Matching a density of states near the Fermi level specification within crystals that contain titanium

Target: a density of states near the Fermi level of 0.311 states/eV per atom, within 0.010 states/eV per atom, among 13 crystals that contain titanium. Each candidate is calculated in turn with PBE in Quantum ESPRESSO 7.5.

Earlier calculations give the mean nearest-neighbour distance for every candidate, as listed below.

```
candidate,mean nearest-neighbour distance (Å)
HfTi3TaN5 (R3m),2.16
HfTiGe2 (Cmmm),2.66
Zr2TiTaSi4 (Pmm2),2.64
TiMoGe2 (P-6m2),2.65
TiTaSi4 (Amm2),2.52
LiTiO2 (I4_1/amd),2.03
TiVSi4 (F222),2.50
TiAl2Ag (R3m),2.82
Y2TiAlO6 (P4/mmm),2.03
Y2TiAlO6 (Fm-3m),2.03
TiWCN (R3m),2.13
TiAlP2 (P-4m2),2.40
ZrTiCrN3 (Imm2),2.11
```

As earlier results for crystals that contain titanium show, a larger mean nearest-neighbour distance usually means a higher density of states near the Fermi level. Candidates are chosen with this in mind.

First up is TiTaSi4, at 0.454 states/eV per atom.

With the result too high, the search moves to TiWCN, whose mean nearest-neighbour distance is 2.13 Å, a smaller value. It yields 0.340 states/eV per atom.

That is too high, so a crystal with a smaller mean nearest-neighbour distance is next: ZrTiCrN3, with a mean nearest-neighbour distance of 2.11 Å. It gives 0.356 states/eV per atom.

The result for ZrTiCrN3 moved away from the target, against the rule of thumb, so mean nearest-neighbour distance is not all that counts. The search continues. With the result too high, the search moves to LiTiO2, whose mean nearest-neighbour distance is 2.03 Å, a smaller value. It yields 0.317 states/eV per atom.

This is the crystal the search was looking for, so it ends here.